**Finding the strain along [001] under uniaxial stress that gives SnPbO3 (cubic perovskite) a chosen minimum direct gap**

For SnPbO3 (cubic perovskite), the question is which strain along [001] under uniaxial stress brings the minimum direct gap to 2.00 eV, within 0.01 eV. Runs with vdW-DF-C09 in SIESTA settle it. Before these calculations were made, the structures were relaxed with PBEsol, a different method. For this question the available settings are -2, -1, 0, +1 and +2 %, and the answer must be drawn from among them.

At 0 %, the starting point, the result is 2.08 eV.
This is too high, and a single run does not tell us in which direction to move, so a second run is made at +1 %. It gives 2.00 eV.
The target of 2.00 eV is thus met within the tolerance, and the search ends.